## Searching among crystals of space group Cmc2_1 for a target band gap

To find which of 15 crystals of space group Cmc2_1 reaches a band gap of 3.4 eV within 0.1 eV, the candidates are calculated one by one with r2SCAN in VASP. Listed in the following table is the mean nearest-neighbour distance of each candidate, as obtained in earlier calculations.

```
candidate  mean nearest-neighbour distance (Å)
MgCd3O4                                  2.078
ScIn2N3                                  2.123
MgZnCd2O4                                2.025
Mg3Ti2O7                                 1.939
RbKTe3                                   3.146
Ni3PtSi4                                 2.302
Ag5SbS4                                  2.486
Li2S3                                    2.251
MgZn3O4                                  1.967
Ga4SbAs3                                 2.479
Si3Ge2C                                  2.074
MoAsP                                    2.354
B3AsP2                                   1.972
Na2GeO3                                  1.924
MgCd2S3                                  2.478
```

Among crystals of space group Cmc2_1, a larger mean nearest-neighbour distance has mostly gone with a smaller band gap in earlier results, and the choice of candidates follows this.

Starting with Si3Ge2C, the calculation gives 1.1 eV. To bring the value up, the next candidate is Na2GeO3, whose mean nearest-neighbour distance is smaller at 1.924 Å. The result is 3.8 eV. A straight line through the last two results puts the target at a mean nearest-neighbour distance of about 1.946 Å. Of the candidates left, Mg3Ti2O7 comes nearest at 1.939 Å, and it gives 3.3 eV. Since the result is close enough to the target of 3.4 eV, this is the crystal sought, found after three runs.